# Matching a wanted ionisation energy among films with (001) faces

This section looks for one among 10 films with (001) faces with an ionisation energy of 7.5 eV, within 0.1 eV. Candidates are calculated one at a time with rev-vdW-DF2 in VASP. The crystal structures had been relaxed with PBE before these calculations. Earlier calculations give the band gap for every candidate. They are listed below.

```
candidate,crystal structure,film,band gap (eV)
MoPbO4(001),I4_1/a,15.4 Å,2.8
ZnAs(001),Pbca,11.5 Å,0.5
MgH2(001),rutile,15.0 Å,3.4
Si5S2O8(001),–,"9 Å, S at the surface",2.7
SiO2(001),–,"9 Å, O at the surface",3.4
Sc2InN3(001),Immm,19.4 Å,0.5
Si5Te2O8(001),–,"9 Å, Te at the surface",1.5
GeO2(001),–,"9 Å, O at the surface",0.5
LuN(001),rock salt,11.9 Å,0.2
Si5Se2O8(001),–,"9 Å, Se at the surface",2.3
```

The choice is guided by earlier results. For films with (001) faces, those with a larger band gap mostly show a higher ionisation energy.

ZnAs(001) is the first candidate. Its ionisation energy is 4.9 eV. This is too low. So the next candidate should have a larger band gap. It is Si5S2O8(001), with a band gap of 2.7 eV. It gives 7.2 eV. A straight line through the last two results puts the target at a band gap of about 3.0 eV. Of the candidates left, MoPbO4(001) comes nearest, at 2.8 eV. It gives 7.5 eV. This is the crystal that was looked for. The search ends here.